Target: a formation energy of -1.25 eV/atom, within 0.10 eV/atom, among 11 crystals of four elements. Each candidate is calculated in turn with OFR2 in VASP. Known volume per atom of the candidates, from previous calculations:

```
candidate	structure	volume per atom (Å³)
AlGaSbAs	R3m	25.71
Ba2Al3FeO8	P3	15.04
Sr2VAlO6	Fm-3m	10.90
HfTi2VN4	Pmm2	9.74
Sr2NbAlO6	Fm-3m	11.74
Ba3CaRu2Se9	P-3m1	26.16
CdAu2GeTe4	I-42m	30.92
Ba3CaRu2O9	P-3m1	13.57
CdAu2SiTe4	I-42m	30.23
CoNiPdSi6	P3m1	13.64
Ba3CaRu2S9	P-3m1	22.79
```

Previous results for crystals of four elements indicate that a larger volume per atom mostly comes with a higher formation energy. Candidates were chosen with this in mind.

A first calculation, for AlGaSbAs, gives -0.27 eV/atom.

Above target, so the next candidate has a smaller volume per atom: Ba3CaRu2S9 at 22.79 Å³, giving -1.19 eV/atom.

The crystal sought has been found.